Of 10 crystals of three elements, we looked for one with a band gap of 0.627 eV to within 0.030 eV, calculating the band gap with PBEsol in Quantum ESPRESSO 7.5 for one candidate at a time. The geometries used here came from an earlier relaxation with r2SCAN. Each candidate's mean atomic mass, known beforehand, is listed here.

| candidate | mean atomic mass (u) |
|---|---|
| WMoO6 (P4/mmm) | 46.97 |
| ZrSiC2 (P3m1) | 35.83 |
| Ti2NbGe6 (C222) | 69.38 |
| HfTi3Si4 (P2_1/m) | 54.30 |
| Hf3NbSi8 (C222) | 71.09 |
| TiSiC2 (P3m1) | 24.99 |
| HfSiC2 (P3m1) | 57.65 |
| HfSiO4 (Cmmm) | 45.10 |
| NaAuTe4 (P2/c) | 121.73 |
| GaIn4Sb5 (Imm2) | 113.78 |

Earlier results for crystals of three elements showed that those with a higher mean atomic mass mostly had a smaller band gap, and this guided the choice. For the first candidate, Hf3NbSi8, the band gap came out as 0.000 eV. Since the result was too low, we chose ZrSiC2, with a lower mean atomic mass of 35.83 u. It gave 0.574 eV. The linear estimate pointed to a mean atomic mass of about 32.57 u. Among the remaining candidates, TiSiC2 was nearest with 24.99 u, and it gave 0.648 eV. With this result the crystal was identified, and the search was complete.